### Finding the biaxial strain in the (0001) plane that gives Pt3Se4S2 (P3m1) a target volume per atom

Target: a volume per atom of 18.922 Å³ ± 0.008 Å³ for Pt3Se4S2 (P3m1). The setting varied is biaxial strain in the (0001) plane, and each run is a PBE+D3(BJ) calculation in the unnamed plane-wave code. The available settings are limited to 0, +0.5, +1 and +1.5 %.

Starting at 0 %, the value obtained is 18.874 Å³. It is known that stretching a crystal usually gives it more volume. As the value at this point was too low, +1 % was chosen next and returned 18.975 Å³.

A straight line through the last two runs reaches the target at about +0.48 %. The nearest available setting is +0.5 %, which gives 18.924 Å³. As this is close enough to the target of 18.922 Å³, no further runs were needed.